# Locating the strain along [100] under uniaxial stress at which TaNbN2 (Pm) attains a given mean nearest-neighbour distance

Using PET-OMat-S in UPET, we determined the strain along [100] under uniaxial stress required for the mean nearest-neighbour distance of TaNbN2 (Pm) to equal 2.0871 Å within 0.0006 Å. Runs are available at -2, -1, 0, +1 and +2 % and at no other settings.

The first run was performed at 0 % and gave 2.0852 Å. It is known that stretching a crystal usually moves its atoms apart. With the current value too low, the search moved to +1 %, where the result was 2.0874 Å. With this value inside the tolerance, the search was concluded.